For KLiSe (P4/nmm), I want the pressure that puts the band gap at 4.747 eV, within 0.030 eV. The runs use PBE0@PBE in GPAW 26.7.0. The calculations start from structures previously relaxed with PBEsol. I could only run the calculations at 0, 1.5, 3 and 4.5 GPa.

My first run is at 0 GPa and yields 4.320 eV.

The first run uses the setting at one end of the range and gives a value that is too low. Only settings on one side remain, so 3 GPa comes next. It gives 4.755 eV.

This is within the tolerance, so I stopped after two runs.

Between the runs, interpolation gives about 2.94 GPa for exactly 4.747 eV.